For KCdSb (P4/nmm), the strain along [110] under uniaxial stress is sought at which the uniaxial stress equals -0.28 GPa within a tolerance of 0.05 GPa. The calculations use PBEsol in the unnamed code. At settings other than -1.5, -0.75, +0.75 and +1.5 %, no runs could be done.

The search begins at -1.5 %, where the result is -0.56 GPa. The current result is too low, and more stretching needs more tensile stress. This fixes the side on which the next setting is chosen. At +0.75 % the calculation gives 0.25 GPa. A straight line through the last two runs reaches the target at about -0.72 %. The nearest available setting is -0.75 %, which gives -0.27 GPa. The deviation from the target is now within the tolerance, and the search is concluded.